The task: find the strain along [1-100] under uniaxial stress at which In4Se3S (P3m1) has a minimum direct gap of 0.95 eV, to within 0.01 eV. Each run is an HSE06@PBE calculation in GPAW 26.7.0. The structures used here come from an earlier relaxation with PBE+D3(BJ), a different method. Keep in mind that runs can be done at -1, -0.5, 0, +0.5 and +1 % and nowhere in between.

At 0 %, the first result is 1.02 eV. Too high. To learn which way to move, we run a second time at -0.5 % and get 1.06 eV. From the last two runs, a linear estimate puts the target at about +0.88 %. At +1 %, the nearest available setting, the result is 0.95 eV. This is within the tolerance, so the search stops here.